The question to be answered is at which pressure the minimum direct gap of Ca2TaBiO6 (I4/m) reaches 2.40 eV, within 0.01 eV. It is answered by calculations with optB88-vdW in VASP 6.6.1. Prior to these calculations, each crystal structure was relaxed with LDA. Calculations can be carried out at the following settings only: 0, 2, 4 and 8 GPa.

A first run is made at 0 GPa, and a value of 2.48 eV is obtained. The first run is made at an extreme setting and yields a value that is too high. The remaining settings all lie on one side of it, so 2 GPa is chosen next. The result is 2.44 eV. A straight-line estimate from the last two runs gives approximately 4.0 GPa. The nearest possible setting, 4 GPa, is taken, and a value of 2.40 eV results. The target of 2.40 eV is thus met within the tolerance, and the search is complete after three runs.